Target: a maximum atomic spin moment of 6.61 μB, within 0.20 μB, among 13 crystals that contain sulfur. Candidates are calculated sequentially with PBE+U in VASP 6.6.1.

Each candidate's volume per atom has already been calculated. The values are summarised in the table below.

| candidate | structure | volume per atom (Å³) |
|---|---|---|
| Gd3MnGaS7 | P6_3 | 21.4 |
| GdTlAg2S3 | Pnma | 23.6 |
| EuB2S4 | P2_1/c | 19.1 |
| FeAgS2O8 | C2/m | 14.0 |
| KMnSO4 | Pnma | 17.1 |
| Sr4Mn6SO16 | Fmm2 | 15.9 |
| Mn2SO6 | P4_2/mnm | 10.0 |
| NaMnS2O8 | P321 | 13.7 |
| V2S3O10 | C2/c | 12.6 |
| VAgS2O8 | C2/m | 14.2 |
| NaV3S2O14 | R32 | 13.4 |
| KGd2Cu3S5 | Cmcm | 21.0 |
| GdBS3 | Pna2_1 | 19.8 |

Earlier results for crystals that contain sulfur show that those with a larger volume per atom mostly have a larger maximum atomic spin moment, and this guides the choice of the next candidate.

1. We begin with NaV3S2O14, which gives 0.00 μB.
2. The result lies below the target. We therefore move to a larger volume per atom and try GdTlAg2S3 (23.6 Å³), which gives 6.86 μB.
3. Too high. The next choice is Gd3MnGaS7, whose volume per atom of 21.4 Å³ is smaller, and it yields 6.87 μB.
4. This goes against expectation: Gd3MnGaS7 brings the value further from the target, so factors other than the volume per atom play a part. The search proceeds. Since the value is too high, KGd2Cu3S5 is tried next because of its smaller volume per atom of 21.0 Å³. Its result is 6.86 μB.
5. Since the value is too high, GdBS3 is tried next because of its smaller volume per atom of 19.8 Å³. Its result is 6.87 μB.
6. The result for GdBS3 moved away from the target, contrary to the rule of thumb, so the volume per atom does not determine the outcome on its own. The search continues. As the value exceeds the target, a crystal with a smaller volume per atom is chosen next. This is EuB2S4, at 19.1 Å³, and the result is 6.74 μB.

This is the crystal the search was looking for, so it ends here.